# The band gap across crystals of space group R3m and the search for a chosen value

The aim is to identify, among 11 crystals of space group R3m, one with a band gap of 2.566 eV within 0.100 eV, and to this end the candidates are calculated one at a time with HSE06 in VASP. The geometries were not relaxed anew here, but taken from an earlier relaxation with PBE. For all candidates the mean atomic mass is known in advance, as the following table shows.

```json
[
  {"candidate": "Cu3AgSO", "mean atomic mass (u)": 57.8},
  {"candidate": "AlInAs2", "mean atomic mass (u)": 72.9},
  {"candidate": "Mg2ZnCdO4", "mean atomic mass (u)": 36.3},
  {"candidate": "GaInSb2", "mean atomic mass (u)": 107.0},
  {"candidate": "RuBiO3", "mean atomic mass (u)": 71.6},
  {"candidate": "ZnSnTeSe", "mean atomic mass (u)": 97.7},
  {"candidate": "Al2Ga3As3N2", "mean atomic mass (u)": 51.6},
  {"candidate": "Ga2In2AsP3", "mean atomic mass (u)": 67.1},
  {"candidate": "Hg4Te3Se", "mean atomic mass (u)": 158.0},
  {"candidate": "CsScPBr", "mean atomic mass (u)": 72.2},
  {"candidate": "LiAlS2", "mean atomic mass (u)": 24.5}
]
```

Among crystals of space group R3m, a higher mean atomic mass has mostly gone together with a smaller band gap in earlier results, which provides a guide for the search.

The search opens with Ga2In2AsP3, for which the band gap comes to 0.718 eV.

Since this is too low, a crystal with a lower mean atomic mass is taken next: LiAlS2, with a mean atomic mass of 24.5 u, which gives 2.556 eV.

This crystal is therefore the one that was sought, and the search ends here.